**Crystals of space group I-4m2 screened for a given band gap**

It is to be determined which of 9 crystals of space group I-4m2 reaches a band gap of 0.46 eV, with a tolerance of 0.04 eV. The calculations are run one candidate at a time in VASP, with revTPSS.

The mean nearest-neighbour distance of each candidate, known from earlier calculations, is listed in the table below.

| candidate | mean nearest-neighbour distance (Å) |
|---|---|
| Hf2SiGeO8 | 1.7644 |
| GaIn2As3 | 2.5644 |
| GaIn2As2P | 2.5240 |
| NbAl2Ni | 2.6717 |
| SrCuPdGe2 | 2.6394 |
| AlB2PN2 | 1.7751 |
| AlIn4P5 | 2.5085 |
| AlIn4Sb5 | 2.7902 |
| SrCuAuGe2 | 2.6724 |

Earlier results for crystals of space group I-4m2 show that those with a larger mean nearest-neighbour distance mostly have a smaller band gap. This was used to guide the choice of candidates. SrCuPdGe2 is calculated first, and its band gap comes out as 0.00 eV. With the result below the target, GaIn2As2P is calculated next, as its mean nearest-neighbour distance of 2.5240 Å is smaller. This yields 0.18 eV. Since the value is too low, a smaller mean nearest-neighbour distance is looked for. AlIn4P5 (2.5085 Å) is chosen and gives 1.07 eV. Search outcome: no match. According to the guiding rule and the values computed so far, the wanted crystal should have a mean nearest-neighbour distance in the range 2.5085 Å to 2.5240 Å. No candidate left untested falls within this range. The closest value, 0.18 eV, was given by GaIn2As2P.